The question is at which biaxial strain in the (001) plane the mean nearest-neighbour distance of HfMoS4 (Pm) reaches 2.444 Å, within 0.001 Å. I answered it with calculations using PBE+D3(BJ) in GPAW. Settings other than -2, -1, 0, +1 and +2 % could not be run, so only those values are covered.

At -1 %, the first calculation comes out at 2.438 Å.

The value so far is too low. Since stretching a crystal usually moves its atoms apart, the next setting to try is 0 %, which gave 2.444 Å. Close enough: the result is within tolerance, and two runs were needed in total.